This part of the data set asks which of 10 crystals that contain sulfur has a static permittivity of 9.63, within 0.40. The static permittivity is calculated for one candidate at a time with PBEsol in the unnamed plane-wave code.

The table below lists the band gap of each candidate, taken from earlier calculations.

```
candidate           band gap (eV)
MgCdSeS (Pmm2)                1.6
Mg3Zn3Se2S4 (P3m1)            1.7
In2S3 (Cc)                    1.5
Hf2SN2 (P6_3/mmc)             0.8
Li2CdGeS4 (Pmn2_1)            2.3
Ga3InTe2S4 (Cm)               1.9
YAuSO (R3m)                   1.4
ScAgS2 (P3m1)                 1.3
LiHS (Ama2)                   3.2
La2HSeSF (P-6m2)              1.7
```

Among crystals that contain sulfur, earlier results suggest that the static permittivity mostly falls as the band gap rises. The search uses this to choose the next candidate.

The search starts with LiHS, whose static permittivity turns out to be 5.33. That is below the target. The next candidate therefore has a smaller band gap: Ga3InTe2S4, at 1.9 eV, which gives 9.67. It matches the target of 9.63, so the search ends here.